**Search over share of S replaced by Se for a chosen density of CdS (zinc blende)**

I want the share of S replaced by Se that brings the density of CdS (zinc blende) to 5.5 g/cm³, within 0.1 g/cm³, and I find it through WC calculations in SIESTA 5.4.2. In this workflow I am limited to the settings 0, 25, 50, 75 and 100 %.

The run at 50 % comes first and gives 5.3 g/cm³. The value is below the target. With a single run I cannot tell which direction raises it, so I try 75 % next and get 5.5 g/cm³. The search is complete after two runs, as the result falls within the tolerance.